At which biaxial strain in the (010) plane does the volume per atom of MgSiN2 (Pna2_1) reach 11.25 Å³, within 0.03 Å³? Calculations with PBE in CP2K are used to answer this question. Calculations are available only at the following settings: -1.2, 0, +1.2 and +2.4 %.

The search begins at +1.2 %, where the result is 11.14 Å³.

It is well established that stretching a crystal usually gives it more volume. As the current result was too low, the setting +2.4 % was the sensible next choice, and it returned 11.31 Å³. The target of 11.25 Å³ lies between the results for +1.2 % and +2.4 %, two settings that sit next to each other, and both fall outside the tolerance. The better of them is +2.4 %, with 11.31 Å³. Were a setting between them available, linear interpolation indicates it would lie near +2.0 %.